I looked for the pressure that brings the lattice parameter c of Hg2BrN (R3m) to 20.81 Å, within 0.06 Å, using PET-OMat-S+D3(BJ) in UPET. Keep in mind that runs are only possible at 0, 2, 4 and 8 GPa, so the answer has to be one of those settings.

At 0 GPa, the first calculation comes out at 21.94 Å.

The value so far is too high. Since pressure usually shortens the lattice parameters, the next setting to try is 2 GPa, which gave 21.53 Å.

Going by a straight line through the previous two points, the target should be near 5.5 GPa. At 4 GPa, the nearest setting on offer, the result is 21.25 Å.

The linear estimate from the last two runs is about 7.1 GPa. I used the nearest available setting, 8 GPa, and got 20.83 Å.

That sits within the tolerance of the target, so no further runs are needed. Total: four runs.